This section follows a search through 11 films with (11-20) faces for a surface energy of 2.256 J/m², with a tolerance of 0.050 J/m², where each candidate was calculated in turn with MACE-MPA-0+D3(BJ) in MACE. Known from earlier work, the mean nearest-neighbour distance of each candidate appears in the table below.

| candidate | crystal structure | film | mean nearest-neighbour distance (Å) |
|---|---|---|---|
| LaGaO3(11-20) | R-3c | 8.3 Å | 2.027 |
| MgZnSeS(11-20) | P3m1 | 6.1 Å | 2.365 |
| Rb2LiFeF6(11-20) | P-3m1 | 12.1 Å | 2.125 |
| Al4GaSb5(11-20) | R3m | 8.7 Å | 2.646 |
| Mg2ZnCdO4(11-20) | P3m1 | 8.4 Å | 1.974 |
| Ga3B2SbAs4(11-20) | R3m | 7.7 Å | 2.265 |
| MgTiO3(11-20) | R3c | 10.1 Å | 1.886 |
| ZnO(11-20) | wurtzite | 6.6 Å | 1.933 |
| Al2Ga3As5(11-20) | R3m | 8.1 Å | 2.442 |
| MgZn3O4(11-20) | P3m1 | 8.1 Å | 1.944 |
| GaAlN2(11-20) | P3m1 | 6.2 Å | 1.855 |

Earlier results for films with (11-20) faces show that those with a larger mean nearest-neighbour distance mostly have a lower surface energy, and this guided the choice of candidates.

For Mg2ZnCdO4(11-20), the first candidate, the calculated surface energy is 1.270 J/m². Being too low, the result leads to MgTiO3(11-20), a candidate with a smaller mean nearest-neighbour distance of 1.886 Å. Its calculation gives 1.693 J/m². To raise the value, the search moves to a smaller mean nearest-neighbour distance and takes GaAlN2(11-20) (1.855 Å), which gives 2.225 J/m². This is the crystal the search was looking for, so no further candidates were examined.